One at a time, 13 crystals that contain gallium are calculated with SevenNet-0 in SevenNet until one shows a Debye temperature of 481.25 K, within 10.00 K. Each candidate's mean atomic mass is known beforehand and appears in the table below.

| candidate | structure | mean atomic mass (u) |
|---|---|---|
| GaIn3As4 | Pmm2 | 89.23 |
| AlGaCu2O4 | Pnnm | 35.97 |
| GaIn6Sb7 | R3m | 115.07 |
| AlGa2PN2 | I-4m2 | 37.57 |
| AlGa3In2As6 | P3m1 | 76.28 |
| KNaGa2O4 | P1 | 33.19 |
| GaInSb2 | P3m1 | 107.02 |
| ZnCrGaFe | P4mm | 60.74 |
| AlGaIn2O6 | Cm | 42.23 |
| Ga2AsP | P-4m2 | 61.34 |
| GaIn5As5P | Cm | 87.45 |
| AlGaInSb3 | P1 | 96.13 |
| AlGa2SbP2 | P3m1 | 58.36 |

Among crystals that contain gallium, a higher mean atomic mass has mostly gone with a lower Debye temperature in earlier results, and this guides the search.

Calculated first, AlGaInSb3 gives 168.71 K.

With the result below the target, AlGaCu2O4 is chosen for its lower mean atomic mass of 35.97 u. It gives 487.66 K.

The crystal thus meets the target within the tolerance, and the search ended.